At which biaxial strain in the (001) plane does Si5GeN8 (I-4) have a band gap of 3.608 eV, to within 0.007 eV? We address this with PBEsol calculations in Quantum ESPRESSO. Only the settings -0.8, 0, +0.8 and +1.6 % were available for the runs.

The starting point is +1.6 %. It gives 3.468 eV.

Since the first setting lies at one end of the range, a result that is too low leaves only one side open. The search moves to +0.8 %. This run gives 3.518 eV.

Fitting a straight line to the last two runs points to about −0.64 %. We take −0.8 % as the nearest option. The result is 3.608 eV.

The tolerance is met, and the search stops after three runs.

The following table repeats each run from the text above in sequence.

```
strain (%)  band gap (eV)
1.6                 3.468
0.8                 3.518
−0.8                3.608
```